### Identification of a crystal with a specified work function among films with (110) faces

From a set of 14 films with (110) faces, a crystal with a work function of 4.826 eV, allowing a deviation of 0.070 eV, is to be found. Each candidate is calculated individually in GPAW 26.7.0 at the PBE level.

For each candidate, the mean nearest-neighbour distance obtained in earlier calculations is shown below.

| candidate | crystal structure | film | mean nearest-neighbour distance (Å) |
|---|---|---|---|
| Nb3W(110) | Fm-3m | 9.2 Å | 2.73 |
| MnAlNiPd(110) | P4mm | 6.3 Å | 2.49 |
| AlFe(110) | CsCl type | 10.2 Å | 2.48 |
| TiRu(110) | CsCl type | 6.5 Å | 2.62 |
| TiSi(110) | rock salt | 5.4 Å | 2.51 |
| Ca(110) | fcc | 5.9 Å | 3.77 |
| AlCuRu(110) | – | 8 Å, Ru at the surface | 2.44 |
| FeCoNi2B2(110) | Fmm2 | 3.6 Å | 1.95 |
| NiPtSiGe(110) | P4mm | 9.5 Å | 2.42 |
| BeCo(110) | CsCl type | 9.2 Å | 2.23 |
| MnGaFePt(110) | F-43m | 6.3 Å | 2.56 |
| AlGaCo2(110) | P4/mmm | 6.1 Å | 2.45 |
| ScZnAlPd(110) | F-43m | 9.0 Å | 2.67 |
| CaLi2Si(110) | P4/mmm | 5.0 Å | 2.71 |

For films with (110) faces, it is known from earlier results that a larger mean nearest-neighbour distance is mostly accompanied by a smaller work function. This trend is used to select the next candidate.

For TiRu(110), the first candidate, the calculated work function is 4.554 eV.

The last result falls short of the target. A candidate with a smaller mean nearest-neighbour distance is therefore calculated: AlGaCo2(110) (2.45 Å), which yields 4.805 eV.

This crystal is therefore accepted as the one looked for, and the search is concluded.